This workflow searches for the strain along [0001] under uniaxial stress that brings the electronic permittivity of SiSnC2 (P6_3mc) to 8.39 (tolerance 0.01). Each run is a PBEsol calculation in VASP 6.6.1. The crystal structures were relaxed beforehand with PBE. Only the settings -1.5, -1, -0.5 and 0 % are available for runs in this workflow.

A first calculation at 0 % returns 8.46. The first run used a setting at the end of the available range, and its result was too high. Only settings on one side therefore remain, and the next to try is -0.5 %, which gives 8.42.

Drawing a straight line through the two most recent points suggests about -0.87 %. The closest setting that can be used is -1 %, yielding 8.38. As this falls within the tolerance, the search is complete after three runs.